Which of the films with (110) faces has the wanted electron affinity

Question: which of 10 films with (110) faces has an electron affinity of 2.285 eV, within 0.100 eV? The electron affinity is calculated with PBEsol in ABINIT, one candidate at a time. Each candidate's band gap, taken from earlier calculations:

```
candidate	crystal structure	film	band gap (eV)
CsI(110)	rock salt	13.5 Å	3.470
RbH(110)	rock salt	16.8 Å	2.303
LuVO4(110)	I4_1/amd	4.9 Å	3.026
BP(110)	zinc blende	16.0 Å	0.277
GaP(110)	zinc blende	13.5 Å	0.839
Mg3Te2S(110)	–	12 Å, S at the surface	0.560
ScAuSn(110)	half-Heusler	4.5 Å	0.327
ZrHfO4(110)	I4_1/a	5.4 Å	2.883
MgTe(110)	–	12 Å, Te at the surface	0.529
NaBr(110)	rock salt	6.3 Å	3.459
```

Since a larger band gap has mostly meant a smaller electron affinity for films with (110) faces in earlier results, the next candidate is picked by its band gap. CsI(110) comes first. Its electron affinity is 1.672 eV. To go up, the next choice is ZrHfO4(110), whose band gap of 2.883 eV is smaller. It gives 2.427 eV. Linear estimate: a band gap of about 2.993 eV. Nearest remaining candidate LuVO4(110) (3.026 eV), result 4.657 eV. LuVO4(110) breaks the rule of thumb and moves away from the target. Since band gap is not all that counts, the search goes on. To come down, the next choice is NaBr(110), whose band gap of 3.459 eV is larger. It gives 2.312 eV. That matches the target of 2.285 eV, so this is the crystal sought, found after four runs.